Adjusting the biaxial strain in the (001) plane to obtain the required mean nearest-neighbour distance in NiCuRh (I4mm)

This section determines, by PET-OMat-S calculations in UPET, the biaxial strain in the (001) plane that brings the mean nearest-neighbour distance of NiCuRh (I4mm) to 2.5407 Å with a tolerance of 0.0006 Å. Only the settings -1, 0, +1 and +2 % are available for these runs.

The search begins at 0 %, where the value is 2.5365 Å. The value is too low. With only one point there is no indication of direction, so a second run follows at +1 %, giving 2.5334 Å. Fitting a straight line to the last two results puts the target at roughly -1.4 %. The closest setting that can be used is -1 %, and it gives 2.5403 Å. The result is within tolerance, which concludes the search.